Finding the pressure that gives Cd2AsCl (R-3m) a wanted mean nearest-neighbour distance

Question: what pressure gives Cd2AsCl (R-3m) a mean nearest-neighbour distance of 2.76 Å, within 0.01 Å? Runs at several settings with PBE in VASP answer it. The calculations are limited to 0, 2, 4 and 6 GPa, and no other settings are possible.

The first run, at 0 GPa, gives 2.84 Å. Current value: too high. Because pressure usually brings the atoms closer together, the search moves toward 2 GPa. Result: 2.81 Å.

A straight line through the last two runs reaches the target at about 5.3 GPa. The nearest available setting is 6 GPa, which gives 2.75 Å. With this, the target 2.76 Å is met within the tolerance. The search is complete.

The following table sets out each of these runs in the order in which it was made.

| pressure (GPa) | mean nearest-neighbour distance (Å) |
|---|---|
| 0 | 2.84 |
| 2 | 2.81 |
| 6 | 2.75 |